### GaN (wurtzite): setting the volume per atom through the choice of biaxial strain in the (11-20) plane

To find the biaxial strain in the (11-20) plane at which GaN (wurtzite) has a volume per atom of 11.599 Å³ (within 0.030 Å³), I ran a series of PET-OMat-S calculations in UPET. Please keep in mind that only -1.6, -0.8, 0, +0.8 and +1.6 % can be computed. Intermediate settings are not accessible.

At 0 %, the calculation gives 11.755 Å³.

At this point the result is too high. It is known that stretching a crystal usually gives it more volume, so the search moves to −0.8 %. This gives 11.616 Å³.

With the result inside the tolerance, the search stops at this point.